The share of Ba replaced by Sr that brings the volume per atom of BaPtSb (P-6m2) to 29.8 Å³ ± 0.1 Å³ is sought, using r2SCAN in the unnamed code. The answer must come from runs at 0, 33.3, 66.7 and 100 %, since these are the only settings that can be computed.

The search begins at 66.7 %, with a result of 28.0 Å³. This is too low, and one run does not show which direction raises it. A second run at 100 % gives 27.0 Å³.

From a straight line through the last two points, the target lies near 7 %. At 0 %, the nearest setting, the result is 29.8 Å³. The target is met within the tolerance, which ends the search.